**Matching a target maximum zone-centre phonon frequency without LO shift within a set of crystals of three elements**

We calculate the maximum zone-centre phonon frequency without LO shift of 9 crystals of three elements one by one with BLYP in VASP 6.6.1 until one reaches 349.59 cm⁻¹ within 20.00 cm⁻¹.

The table below collects the mean nearest-neighbour distance of every candidate from earlier calculations.

```
candidate         mean nearest-neighbour distance (Å)
AgPN2 (I-42d)                                    1.86
HfGeO4 (Cmmm)                                    1.98
Mg3BeTe4 (P-43m)                                 2.66
GeSiC2 (R3m)                                     1.93
Sc3AlN4 (P4/mmm)                                 2.14
Ca4Bi2O (I4/mmm)                                 2.76
V2FeMo (Heusler)                                 2.60
Al4SbAs3 (P-43m)                                 2.56
V2FeW (Heusler)                                  2.61
```

Among crystals of three elements, a larger mean nearest-neighbour distance mostly goes with a lower maximum zone-centre phonon frequency without LO shift, according to earlier results. The search uses this to pick the next candidate.

1. The search starts at GeSiC2, whose maximum zone-centre phonon frequency without LO shift is 765.16 cm⁻¹.
2. To bring the result down, we take a crystal with a larger mean nearest-neighbour distance, namely Al4SbAs3 at 2.56 Å. Its result is 368.35 cm⁻¹.

This crystal is the one the search looks for, so it ends here.